### Matching a target density within a set of crystals that contain sulfur

In this exercise, we search 14 crystals that contain sulfur for one with a density of 4.906 g/cm³, to within 0.100 g/cm³. Each candidate is calculated separately with LDA in VASP.

The following table gives the known mean atomic mass for each candidate.

| candidate | structure | mean atomic mass (u) |
|---|---|---|
| Zr3S2 | R32 | 67.6 |
| LaAgS2 | R-3m | 77.7 |
| FeS2 | Pa-3 | 40.0 |
| Bi2S2O | P4/nmm | 99.6 |
| NaTiS3 | cubic perovskite | 33.4 |
| Co3Sn2S2 | R-3m | 68.3 |
| Zn3CdS4 | P-43m | 54.6 |
| NaTlS2 | P-4m2 | 72.9 |
| SnS | CsCl type | 75.4 |
| RuS2 | Pa-3 | 55.1 |
| CuS | zinc blende | 47.8 |
| WS3 | ReO3 type | 70.0 |
| SrCuS2 | P4/nmm | 53.8 |
| MoS2 | P6_3/mmc | 53.4 |

Earlier results tell us something useful here: among crystals that contain sulfur, the density is mostly higher when the mean atomic mass is higher. The choice of candidates follows this trend.

First we calculate LaAgS2 and obtain 6.091 g/cm³. We need a lower result, which points to a lower mean atomic mass. Zr3S2, with 67.6 u, gives 5.858 g/cm³. The result is above the target. We therefore pick a crystal with a lower mean atomic mass, RuS2 (55.1 u), and get 6.416 g/cm³. With RuS2, the result moved the wrong way. The rule of thumb does not always hold, so other things besides the mean atomic mass matter. The search continues. We need a lower result, which points to a lower mean atomic mass. NaTiS3, with 33.4 u, gives 2.754 g/cm³. A linear estimate gives a mean atomic mass of about 46.2 u for the target. The nearest remaining candidate is CuS (47.8 u), which gives 4.858 g/cm³. That is close enough: CuS gives 4.858 g/cm³. The search is finished after five runs.